Our aim is to find the biaxial strain in the (001) plane at which CuRh2Sn (Heusler) has a Fermi velocity of 5.22 ×10⁵ m/s, within 0.01 ×10⁵ m/s. To this end we carry out a series of PBE calculations in VASP. In answering this, we are restricted to the settings at which a run can be made, namely 0, +1.2, +2.4 and +3.6 %.

The first run, at 0 %, gives 5.08 ×10⁵ m/s. The first run was made at one end of the range of settings, and its value came out too low. Only settings on one side of it are left to try, so we turn next to +2.4 %, which gives 5.22 ×10⁵ m/s. This meets the target of 5.22 ×10⁵ m/s within the tolerance, which brings the search to an end.